A target maximum zone-centre phonon frequency without LO shift among crystals that contain platinum

The question here is which of 8 crystals that contain platinum has a maximum zone-centre phonon frequency without LO shift of 229.61 cm⁻¹, within 7.00 cm⁻¹. The maximum zone-centre phonon frequency without LO shift is calculated for one candidate at a time with AM05 in VASP. Each candidate's mean atomic mass is already known and serves as a guide. The values are listed below.

```
candidate,mean atomic mass (u)
Cs2PtC2 (P-3m1),96.98
PtRu (CsCl type),148.07
PtMo (Pmma),145.52
Ti2Pt2SiGe (P-4m2),97.77
Ga2NiPt (P4/mmm),98.30
TiAlCuPt (F-43m),83.37
Ga2PdPt (P4/mmm),110.24
PtReSb (half-Heusler),167.68
```

Earlier results for crystals that contain platinum indicate that a higher mean atomic mass mostly goes with a lower maximum zone-centre phonon frequency without LO shift, and the workflow uses this to choose among the candidates.

The search starts with Ti2Pt2SiGe, and the calculation gives 340.05 cm⁻¹. Since the result lies above the target, a crystal with a higher mean atomic mass is taken next: Ga2NiPt, at 98.30 u, which gives 227.25 cm⁻¹. With this value the crystal meets the requirement, and no further candidates need to be calculated.